Determination of the pressure at which AlN (wurtzite) attains a target basal-plane lattice thermal conductivity at 300 K

For AlN (wurtzite), the pressure giving a basal-plane lattice thermal conductivity at 300 K of 353.91 W/(m K), with a tolerance of 3.00 W/(m K), was searched for. The calculations were carried out at the PBEsol level using VASP 6.6.1. Runs are available at 0, 1.5, 3, 4.5 and 6 GPa only.

A first calculation was made at 6 GPa, yielding 380.82 W/(m K).

A value above the target was obtained in the first run, which used a setting at one end of the range. The search is therefore continued on the one remaining side, with 3 GPa. The result is 354.58 W/(m K). The tolerance is met, and the search is concluded with two runs in total.